To find the biaxial strain in the (100) plane at which AlBN2 (P-4m2) had a strain normal to the plane of -0.503 %, within 0.060 %, a series of PBE calculations was run in VASP. The calculations were restricted to the settings -2, -1, +1 and +2 %, and no other values were accessible.

The first run, at -2 %, gave 0.842 %. At this stage the result was too high. It is known that a crystal that is stretched in a plane usually gets thinner across it, so the search moved to -1 %. There the value was 0.398 %. Drawing a straight line through the last two results placed the target near +1.0 %. The closest setting available was +1 %, and it gave -0.351 %. The result had moved towards the target but fell short, and the next run, at +2 %, gave -0.667 %. The target of -0.503 % lay between the results for +1 % and +2 %, which were neighbouring settings, but neither result was within the tolerance. The closer of the two was +1 %, with -0.351 %. A straight line between the two results reached the target at about +1.5 %.

All runs described above are listed below in the order in which they were carried out.

| strain (%) | normal strain (%) |
|---|---|
| -2 | 0.842 |
| -1 | 0.398 |
| 1 | -0.351 |
| 2 | -0.667 |